Selecting among crystals that contain copper by mean nearest-neighbour distance

Here the aim is to find, among 15 crystals that contain copper, one with a mean nearest-neighbour distance of 1.96 Å, within 0.03 Å. The calculations use PET-OMAD-S in UPET and cover one candidate at a time. The table below lists the mean atomic mass of each candidate. These values are already known.

| candidate | structure | mean atomic mass (u) |
|---|---|---|
| Ca4Cu2PbBi | R-3m | 87.9 |
| Cu3AgI4 | P-43m | 100.8 |
| InTlCu2Se4 | I-4 | 95.3 |
| In2Cu | C2/m | 97.7 |
| CuAu2Sn3 | P-3m1 | 135.6 |
| CuCl | wurtzite | 49.5 |
| ScInCu2W4O16 | C2 | 53.3 |
| GaCuS2 | P3m1 | 49.3 |
| LiCuS | half-Heusler | 34.2 |
| InCuTe2 | R3m | 108.4 |
| BaCuF4 | Cmc2_1 | 46.1 |
| Cu3TeC | Pmmm | 66.0 |
| LaCuO2 | R-3m | 58.6 |
| Mg2ScCuS4 | Amm2 | 35.7 |
| InCuTe2 | I-42d | 108.4 |

Earlier results for crystals that contain copper show that those with a higher mean atomic mass mostly have a larger mean nearest-neighbour distance. This guides the choice.

The search starts with ScInCu2W4O16. It gives 1.89 Å.

The value is too low. So the search moves to a higher mean atomic mass. The next candidate is LaCuO2 (58.6 u), which gives 1.95 Å.

That matches the target. No further crystal needs to be checked.